This section determines the biaxial strain in the (0001) plane for which the mean nearest-neighbour distance of Cd2TeSe (P3m1) is 2.68 Å within 0.01 Å. All runs use PBE+D3 in VASP. Runs are available at -1.5, 0, +1.5 and +3 % and at no intermediate or further settings.

At 0 %, the first calculation gives 2.70 Å. It is known that stretching a crystal usually moves its atoms apart. With the current value too high, this points to -1.5 % as the next setting. The run gave 2.68 Å. Since this is close enough to 2.68 Å, the search is complete.